In this example we had 14 crystals that contain tellurium and wanted to find one with a Debye temperature of 233.7 K, within 5.0 K. We calculated the Debye temperature with PET-MAD-S 1.6 in UPET, one candidate at a time. Before starting, we collected the mean nearest-neighbour distance of every candidate from earlier calculations, as shown in the following table.

| candidate | structure | mean nearest-neighbour distance (Å) |
|---|---|---|
| HgZnTe2 | R3m | 2.6960 |
| Mg4TeSe2S | I-42m | 2.5382 |
| TeO3 | R-3c | 1.9317 |
| Zn5Te4S | R3m | 2.5495 |
| Zn5Te4Se | I-4 | 2.5591 |
| Cd4HgTe5 | R3m | 2.8377 |
| Hf2Te2HF3 | Fmmm | 2.2202 |
| Mg4TeSe3 | P3m1 | 2.6018 |
| Pb6Te3Se2S | C2/m | 3.1164 |
| Cu5TeS4 | Cm | 2.2556 |
| NaSbTeSe | R3m | 2.9878 |
| GaAgTeSe | P3m1 | 2.4942 |
| Zn3Cd2TeSe4 | Imm2 | 2.5429 |
| CsKTeCl6 | F-43m | 2.8016 |

Among crystals that contain tellurium, a larger mean nearest-neighbour distance had mostly gone together with a lower Debye temperature in earlier results. This pattern helped us decide which candidate to try.

As the first candidate we took CsKTeCl6. The result was 159.6 K. This was too low, so next we chose a crystal with a smaller mean nearest-neighbour distance: Mg4TeSe3, whose mean nearest-neighbour distance is 2.6018 Å. It gave 237.5 K. That was close enough, and we had found the crystal we were after.